Target minimum direct gap for LiNbO2 (P6_3/mmc): a scan over biaxial strain in the (0001) plane

At which biaxial strain in the (0001) plane does LiNbO2 (P6_3/mmc) have a minimum direct gap of 2.419 eV, to within 0.010 eV? We address this with GLLB-SC calculations in GPAW 26.7.0. All calculations start from structures that PBE had already relaxed. The set of possible settings was limited to -1, -0.5, 0, +0.5 and +1 %.

At 0 %, the calculation yields 2.347 eV.
The result is below the target. With only one point, the direction is unknown. A run at +0.5 % gives 2.304 eV.
A linear estimate from the last two points puts the target near -0.84 %. We run at -1 %, the closest setting available. The result is 2.440 eV.
Since the target falls between the values at -1 % and 0 %, we run at -0.5 %. This gives 2.392 eV.
Neither -1 % nor -0.5 % gives a result within the tolerance. Their results lie on opposite sides of the target of 2.419 eV. The closest value is 2.440 eV, from -1 %. Linear interpolation between them gives approximately -0.78 %.

The runs described above are summarised here in the order in which they were performed.

```
strain (%),minimum direct gap (eV)
0,2.347
0.5,2.304
-1,2.440
-0.5,2.392
```